A search over crystals of space group Pmm2 for a given density

Among 13 crystals of space group Pmm2, I looked for one with a density of 7.570 g/cm³ to within 0.200 g/cm³. The calculations were done with r2SCAN in GPAW, one candidate at a time.

Here are the candidates with their mean atomic masses, which are known in advance:

```
candidate,mean atomic mass (u)
MgHgTeSe,107.87
Ag12Sn3Sb,110.77
CdGeCS,57.28
AgAu2Sn,155.13
AlCuSeS,50.39
NiCu5Sn2,76.73
SnPb3Se4,132.02
Ga4BiAs3,89.08
TaNb7N8,58.96
Al4NiRhRu2,58.96
Al3BAs2P2,37.94
NiIrSi2,76.77
GaTlAsP,95.00
```

Earlier results for crystals of space group Pmm2 show that those with a higher mean atomic mass mostly have a higher density, so I used that to guide the choice.

First came MgHgTeSe. Its density came out at 5.745 g/cm³.

Since the result is below the target, I moved to a higher mean atomic mass and took SnPb3Se4 (132.02 u), which gave 7.539 g/cm³.

Since that is close enough to 7.570 g/cm³, this crystal is the one the search was meant to find, and the search ends after two runs.